Target: an effective hole mass of 0.223 mₑ, within 0.009 mₑ. Candidates: 14 crystals that contain aluminium. Method: GLLB-SC in GPAW, one calculation at a time. Structures: relaxed first with PBEsol, a separate method. The table lists the band gap of each candidate. The values come from earlier calculations.

<table>
<tr><th>candidate</th><th>band gap (eV)</th></tr>
<tr><td>AlIn2AsP2 (Imm2)</td><td>2.1</td></tr>
<tr><td>AlBP2 (R3m)</td><td>1.0</td></tr>
<tr><td>Al2AsP (P-4m2)</td><td>2.2</td></tr>
<tr><td>Al3BAs4 (Amm2)</td><td>0.8</td></tr>
<tr><td>AlGa3P4 (P-43m)</td><td>2.6</td></tr>
<tr><td>Al2GaP3 (P3m1)</td><td>2.7</td></tr>
<tr><td>Ga3AlAs4 (I-42m)</td><td>1.5</td></tr>
<tr><td>AlSb (zinc blende)</td><td>2.0</td></tr>
<tr><td>Al3GaAs2P2 (Pm)</td><td>2.2</td></tr>
<tr><td>Al2InBN4 (P-42m)</td><td>3.4</td></tr>
<tr><td>AlGa3Sb4 (P-43m)</td><td>0.7</td></tr>
<tr><td>AlGa5P6 (Cm)</td><td>2.6</td></tr>
<tr><td>Ga3AlAs4 (P-43m)</td><td>1.5</td></tr>
<tr><td>Al2Ga3AsP4 (Cm)</td><td>2.5</td></tr>
</table>

For crystals that contain aluminium, a larger band gap mostly goes with a larger effective hole mass. We use this to pick the next candidate.

Start with Ga3AlAs4 (I-42m). Result: 0.159 mₑ. The last result is too low. So a crystal with a larger band gap is next: AlSb, with 2.0 eV. It gives 0.220 mₑ. The tolerance is met, so this is the crystal we wanted.